Finding the strain along [0001] under uniaxial stress at which BaSrCaMgSi2O8 (P3m1) reaches a set volume per atom

This search looks for the strain along [0001] under uniaxial stress at which the volume per atom of BaSrCaMgSi2O8 (P3m1) equals 13.033 Å³ within 0.020 Å³. Each run is a rigid-ion Morse calculation in LAMMPS 22 Jul 2025. The available settings are -3, -1.5, 0, +1.5 and +3 %. I cannot run the calculation at any other value.

The run at 0 % comes first and gives 13.160 Å³.

At this point the result was too high. It is known that stretching a crystal usually gives it more volume, so the next run used -3 % and gave 12.938 Å³.

A linear estimate from the last two runs puts the target near -1.7 %, so I run at -1.5 %, the closest setting available. It gives 13.045 Å³.

With that, the target is met and no further runs are needed.